Which of 11 crystals that contain oxygen has a mean nearest-neighbour distance of 2.26 Å, within 0.02 Å? The mean nearest-neighbour distance is calculated with PET-MAD-S 1.6 in UPET 0.3.1, one candidate at a time. For every candidate, the mean atomic mass is known in advance. The values are as follows.

| candidate | structure | mean atomic mass (u) |
|---|---|---|
| MgZn3O4 | Pmc2_1 | 36 |
| BaTiO3 | P2_1/m | 47 |
| Ba2ZrTiO6 | Amm2 | 51 |
| Zr2GeSnO8 | I-4 | 42 |
| TaNb2VO10 | Pm | 41 |
| Ba2ZrO4 | I4/mmm | 61 |
| Ba2SnPbO6 | P4/mmm | 70 |
| Sr2Ti3PbO9 | P4/mmm | 45 |
| Mg2TiSiO6 | R3 | 22 |
| Si3GeO8 | Fmm2 | 24 |
| NbRhO4 | I4_1md | 43 |

Since earlier results for crystals that contain oxygen show a higher mean atomic mass mostly going with a larger mean nearest-neighbour distance, the mean atomic mass is used to guide the choice. For the first candidate, Zr2GeSnO8, the calculated mean nearest-neighbour distance is 1.92 Å. This is below the target, and Ba2SnPbO6 is chosen next for its higher mean atomic mass of 70 u. It yields 2.25 Å. This matches the target of 2.26 Å, so the search stops with this crystal.